Screening crystals of space group Pmn2_1 by maximum zone-centre phonon frequency without LO shift

A maximum zone-centre phonon frequency without LO shift of 1010.39 cm⁻¹, within 30.00 cm⁻¹, is wanted from one of 14 crystals of space group Pmn2_1. Calculations with PBEsol in VASP test the candidates one after another. Earlier calculations give the mean nearest-neighbour distance of each candidate:

<table>
<tr><th>candidate</th><th>mean nearest-neighbour distance (Å)</th></tr>
<tr><td>Al2SbAs</td><td>2.51</td></tr>
<tr><td>B2PN</td><td>1.67</td></tr>
<tr><td>MgZnSe2</td><td>2.47</td></tr>
<tr><td>GaInSe2</td><td>2.52</td></tr>
<tr><td>GaAlN2</td><td>1.90</td></tr>
<tr><td>TiSiO4</td><td>1.82</td></tr>
<tr><td>Ga2SbAs</td><td>2.50</td></tr>
<tr><td>Ga2SeS</td><td>2.38</td></tr>
<tr><td>FeAsI</td><td>2.41</td></tr>
<tr><td>OsSnO</td><td>2.11</td></tr>
<tr><td>GaInAsP</td><td>2.42</td></tr>
<tr><td>In2SbAs</td><td>2.68</td></tr>
<tr><td>AlGaS3</td><td>2.23</td></tr>
<tr><td>OsSnSe</td><td>2.50</td></tr>
</table>

Earlier results on crystals of space group Pmn2_1 show mean nearest-neighbour distance and maximum zone-centre phonon frequency without LO shift moving in opposite directions in most cases. So a larger mean nearest-neighbour distance points to a lower maximum zone-centre phonon frequency without LO shift. We start with AlGaS3, which gives 562.27 cm⁻¹. Since the value is too low, the next candidate has a smaller mean nearest-neighbour distance. That is B2PN, with 1.67 Å. Its result is 996.31 cm⁻¹. This is the crystal we looked for.